One of 17 crystals of space group Cmmm is wanted whose density of states near the Fermi level is 0.74 states/eV per atom within 0.05 states/eV per atom. The density of states near the Fermi level comes from rev-vdW-DF2 runs in VASP 6.6.1, one crystal per run.

The mean atomic mass of each candidate is already known:

| candidate | mean atomic mass (u) |
|---|---|
| Nb3Au | 119 |
| NaFeH4 | 14 |
| Nb3Pd | 96 |
| NbWO4 | 57 |
| Ta5W | 181 |
| Ta5V | 159 |
| CdHgH2F2 | 59 |
| TlAuH4 | 68 |
| LiFeH4 | 11 |
| CdCuH2F2 | 36 |
| AuBiH4 | 68 |
| ZrTaCo4Si4 | 62 |
| AlAuH4 | 38 |
| Ta5Mo | 167 |
| YAuH4 | 48 |
| W2O5 | 64 |
| GaAuH4 | 45 |

Earlier results for crystals of space group Cmmm show that those with a higher mean atomic mass mostly have a higher density of states near the Fermi level. This guides the choice of candidates.

We start with LiFeH4 and obtain 0.44 states/eV per atom. Too low, so next comes a crystal with a higher mean atomic mass: GaAuH4, at 45 u. It gives 0.01 states/eV per atom. With GaAuH4 the result moved the wrong way, which shows that the mean atomic mass does not account for everything. Since that is too low, Nb3Au, with a higher mean atomic mass of 119 u, is next. Result: 0.72 states/eV per atom. This crystal is the one sought, and the search ends here.